The question addressed was which of 13 films that contain aluminium attains an ionisation energy of 5.731 eV, within 0.030 eV. The ionisation energy was calculated successively for single candidates, using HSE06@PBE with GPAW. The calculations were based on structures relaxed in advance with r2SCAN. From earlier calculations, the following values of band gap are available for the candidates.

```
candidate,crystal structure,film,band gap (eV)
AlIn2Sb3(010),Imm2,13.6 Å,1.3
Al2GaSbAs2(100),I-4m2,4.2 Å,1.9
Al2InP3(100),Imm2,7.9 Å,2.2
AlAs(110),zinc blende,8.1 Å,1.9
GaAlAs2(100),Pmn2_1,8.0 Å,1.7
Ga3AlAs4(11-20),P3m1,6.0 Å,1.5
Al2GaAs3(11-20),P3m1,6.0 Å,1.0
AlInAs2(100),Pmn2_1,4.2 Å,2.4
AlGa2As3(100),Imm2,6.0 Å,0.9
AlGa2Sb2As(100),Imm2,4.3 Å,1.4
Al4AsP3(010),Cm,3.9 Å,3.0
AlGaInP3(010),Cm,7.9 Å,2.1
AlInP2(100),P-4m2,18.0 Å,1.8
```

Since, for films that contain aluminium, a larger band gap has mostly been accompanied by a higher ionisation energy in earlier results, candidates are chosen with this in view. The first candidate was AlGa2Sb2As(100), for which an ionisation energy of 5.235 eV was obtained. Since the last result was too low, a candidate with a larger band gap was taken. For AlGaInP3(010) (2.1 eV), 5.916 eV was obtained. Since the last result was too high, a candidate with a smaller band gap was taken. For AlInP2(100) (1.8 eV), 5.733 eV was obtained. This crystal meets the tolerance and is recorded as the result of the search, which required three runs.